# A worked example: strain along [110] under uniaxial stress and the volume per atom of Cu (fcc)

The task is to find the strain along [110] under uniaxial stress at which Cu (fcc) has a volume per atom of 11.78 Å³. A result within 0.01 Å³ counts. We use EAM in LAMMPS 22 Jul 2025. The available settings are -0.8, 0, +0.8 and +1.6 %. No values in between can be computed here.

Run one, at 0 %, gives 11.81 Å³.

We are too high at the moment. Recall that stretching a crystal usually gives it more volume. This points us to -0.8 %, which gives 11.78 Å³.

That is within the tolerance, so the search ends.